The question here is which of 10 crystals of two elements has a density of 7.3 g/cm³, within 0.1 g/cm³. The density is calculated with LDA in SIESTA, for one candidate at a time. What is known in advance is the mean atomic mass of each candidate, set out below.

<table>
<tr><th>candidate</th><th>mean atomic mass (u)</th></tr>
<tr><td>PbF2 (fluorite)</td><td>81.7</td></tr>
<tr><td>IrSi2 (fluorite)</td><td>82.8</td></tr>
<tr><td>BaO (NiAs type)</td><td>76.7</td></tr>
<tr><td>V3Ge (Pm-3n)</td><td>56.4</td></tr>
<tr><td>ZnTe (rock salt)</td><td>96.5</td></tr>
<tr><td>InN (NiAs type)</td><td>64.4</td></tr>
<tr><td>PdSe (NiAs type)</td><td>92.7</td></tr>
<tr><td>Ge3C2 (Imm2)</td><td>48.4</td></tr>
<tr><td>VS2 (CdI2 type)</td><td>38.4</td></tr>
<tr><td>CuO2 (rutile)</td><td>31.8</td></tr>
</table>

In earlier results for crystals of two elements, the mean atomic mass and the density have mostly risen together, so that a higher mean atomic mass points to a higher density. This serves as a guide for the search.

1. Taking PdSe as the first candidate, we obtain a density of 8.6 g/cm³.
2. Being too high, this points towards a lower mean atomic mass. The candidate PbF2, with a mean atomic mass of 81.7 u, gives 8.2 g/cm³.
3. A straight line through the last two results puts the target at a mean atomic mass of about 57.0 u. Of the candidates left, V3Ge comes nearest, with 56.4 u, and it gives 7.3 g/cm³.

With this value inside the tolerance, the crystal in question has been found.